Screening crystals of space group P4/mmm that contain iodine for a given volume per atom

Among 11 crystals of space group P4/mmm that contain iodine, which reaches a volume per atom of 42.257 Å³ to within 1.000 Å³? Calculations with VASP at the PBE level, one crystal at a time, decide it.

Listed below is the mean atomic mass of each candidate, already known:

```
candidate   mean atomic mass (u)
CsTlIBr                      136
MgCuPI                        61
CsTlI2Br                     134
Cs2AlAgI6                    116
NaLaAsI                       91
Na6IClO2                      33
Mg2CdPI2Cl                    69
Sn2SbI                       122
Cs2ZrI2F4                     76
Cs2LuAuI6                    140
CdPbI4                       138
```

Earlier results for crystals of space group P4/mmm that contain iodine show that those with a higher mean atomic mass mostly have a larger volume per atom, which guides the choice.

For MgCuPI, the first candidate, the result is 21.027 Å³. Since the value is too low, we pick CsTlIBr with its higher mean atomic mass (136 u) and obtain 49.799 Å³. From a straight line through the last two points, the mean atomic mass should be near 116 u. We choose Cs2AlAgI6, with 116 u, and obtain 41.557 Å³. That matches 42.257 Å³ within tolerance, and this crystal is the one looked for, found after three runs.